The aim is to find which of 11 crystals of space group I-4m2 has an effective hole mass of 0.24 mₑ, within 0.05 mₑ. The effective hole mass is calculated with PBE in GPAW 26.7.0, one candidate at a time.

Earlier calculations give the minimum direct gap of each candidate, as listed in the following table.

| candidate | minimum direct gap (eV) |
|---|---|
| CaMgNF | 0.98 |
| HfGeO4 | 2.96 |
| Al2GaAs3 | 1.10 |
| LaTaGe2O8 | 2.93 |
| Y2ScInN4 | 0.86 |
| Al2GaP3 | 1.84 |
| Al2GaSb3 | 0.62 |
| YSc2InN4 | 0.82 |
| Al2GaAsP2 | 1.68 |
| CsAlH4 | 4.51 |
| Be2HgTe2Se | 0.73 |

Earlier results for crystals of space group I-4m2 indicate that the minimum direct gap and the effective hole mass mostly rise together. Candidates with a larger minimum direct gap are therefore expected to have a larger effective hole mass. The first calculation is made for LaTaGe2O8 and yields 0.93 mₑ. The value exceeds the target. The next choice is Al2GaP3, which has a smaller minimum direct gap of 1.84 eV, and the calculation gives 0.30 mₑ. A linear estimate from the last two results suggests a minimum direct gap of roughly 1.74 eV. The closest remaining candidate is Al2GaAsP2 (1.68 eV), which yields 0.25 mₑ. This crystal meets the target of 0.24 mₑ within the tolerance, and the search ends after three runs.